## Minimum direct gap of KCl (CsCl type) as a function of thickness of a film with (110) faces

This search looks for the thickness of a film with (110) faces that gives KCl (CsCl type) a minimum direct gap of 4.212 eV, with a tolerance of 0.005 eV. All runs use PBEsol in GPAW. All calculations use crystal structures relaxed previously with PBE. Runs are available only at 8.1, 10.9, 13.6 and 16.3 Å.

A first calculation at 8.1 Å yields 4.127 eV. An end-of-range setting was used first. Its value was too low, and only one direction was left open. The next run, at 13.6 Å, gave 4.209 eV. The target of 4.212 eV is met within the tolerance, and the search is complete.